Which of 10 crystals that contain tellurium has a volume per atom of 28.0 Å³, within 0.7 Å³? To answer this, the candidates are calculated one at a time with PBE in VASP 6.6.1.

The following table gives the mean atomic mass of every candidate. This property is known in advance.

| candidate | mean atomic mass (u) |
|---|---|
| MgBe2Te2O (P-3m1) | 52.3 |
| BeTe (Pbca) | 68.3 |
| Be3TeSe2 (Cmmm) | 52.1 |
| Pb3Te2Se (Cmcm) | 159.3 |
| TiAs3Te (Pmmm) | 80.0 |
| HfMoTe6 (P3m1) | 130.0 |
| Be4TeSe3 (R3m) | 50.1 |
| Be3IrTe4 (P-43m) | 91.2 |
| BiTe (P-3m1) | 168.3 |
| Nb3MoTe8 (P-6m2) | 116.3 |

The choice is guided by earlier results. For crystals that contain tellurium, those with a higher mean atomic mass mostly show a larger volume per atom.

First, Be3IrTe4 is calculated. The result is 21.4 Å³. This is too low. So the next candidate should have a higher mean atomic mass. It is HfMoTe6, with a mean atomic mass of 130.0 u. It gives 31.1 Å³. A straight line through the last two results puts the target at a mean atomic mass of about 117.6 u. Of the candidates left, Nb3MoTe8 comes nearest, at 116.3 u. It gives 28.0 Å³. This is the crystal that was looked for. The search ends here.